Controlling the lattice parameter a of MgGa6Ir6 (P6/mmm) by pressure

The question is at which pressure the lattice parameter a of MgGa6Ir6 (P6/mmm) reaches 5.3793 Å, within 0.0070 Å. Calculations with MACE-MPA-0 in MACE answer it. Calculations are available only at 0, 4, 8 and 16 GPa, so the answer must be chosen from these settings.

At 0 GPa, the starting point, the result is 5.4554 Å.

The value so far is too high. Since pressure usually shortens the lattice parameters, the next run uses 4 GPa, which gives 5.4154 Å.

A linear estimate from the last two results puts the target at about 7.6 GPa, so the run is made at 8 GPa, the closest setting available, and gives 5.3806 Å.

This agrees with the target of 5.3793 Å within the tolerance, so the search ends after three runs.